### Picking a crystal with a given electron affinity from single layers

This search goes through 12 single layers to find one with an electron affinity of 1.0 eV, within 0.1 eV. The electron affinity is calculated for one candidate at a time, using HSEsol in VASP. We relaxed the structures with r2SCAN+D3(BJ) first and then ran the calculations on them. Earlier calculations give the band gap for each candidate:

```
candidate  band gap (eV)
CdBr2              4.471
BiSbTe2Se          1.091
Bi2Te2S            1.394
Sb2S3              1.157
InSbS              2.439
Sb2Te3             1.025
ScHO2              5.336
As                 2.292
BiSb5Te9           1.014
Bi2Te2Se           1.309
PbI2               3.224
WS2                2.308
```

Among single layers, a larger band gap has mostly gone together with a smaller electron affinity in earlier results, which helps guide the choice here.

Starting with Sb2S3, we get 5.1 eV. The result is above the target, so we move to a larger band gap and try ScHO2, at 5.336 eV. It gives 0.9 eV. So this crystal matches within the tolerance, and the search stops here.